### Finding the right strain along [0001] under uniaxial stress for a target volume per atom of MgZnO2 (P-6m2)

We want to find the strain along [0001] under uniaxial stress at which MgZnO2 (P-6m2) has a volume per atom of 11.22 Å³, to within 0.01 Å³. The calculations use r2SCAN in VASP 6.6.1. Calculations can be done at -0.8, 0, +0.8 and +1.6 % and at no other settings.

We start at 0 % and get 11.14 Å³.

So far the result is too low. We know that stretching a crystal usually gives it more volume. That points us to +1.6 %, and this run gives 11.22 Å³. That is within the tolerance, so the search ends here after two runs.